The task here is to find, among 13 crystals with the Heusler structure, a crystal whose Fermi velocity is 3.2 ×10⁵ m/s within 0.2 ×10⁵ m/s. Each candidate is calculated in turn with PBEsol in VASP 6.6.1. For each candidate, the mean nearest-neighbour distance is already known from earlier calculations, and we list it below.

```
candidate  mean nearest-neighbour distance (Å)
LiPd2Ge                                 2.5936
Ni2AuSi                                 2.5253
ScInPd2                                 2.8091
Zn2RhRu                                 2.5812
NiAu2Sn                                 2.7772
Mg2AgAu                                 2.8255
ScInNi2                                 2.6788
TiGaFe2                                 2.4901
ZrAlCd2                                 2.9447
Fe2ReSi                                 2.4736
LiTiPd2                                 2.6334
ScInPt2                                 2.8181
LiTiIr2                                 2.5824
```

For crystals with the Heusler structure, earlier results indicate that the Fermi velocity is mostly higher where the mean nearest-neighbour distance is larger. The choice of candidates follows this trend.

1. The search opens with Fe2ReSi, which gives 2.9 ×10⁵ m/s.
2. This is too low, so the next candidate should have a larger mean nearest-neighbour distance. We take TiGaFe2, with a mean nearest-neighbour distance of 2.4901 Å, and obtain 2.0 ×10⁵ m/s.
3. Here the rule of thumb fails, since TiGaFe2 lies further from the target than before. Other factors besides the mean nearest-neighbour distance play a part, and the search continues. We are below the target, so a crystal with a larger mean nearest-neighbour distance comes next. For Zn2RhRu, with 2.5812 Å, the value is 3.3 ×10⁵ m/s.

This is close enough to the target of 3.2 ×10⁵ m/s, so this is the crystal we set out to find.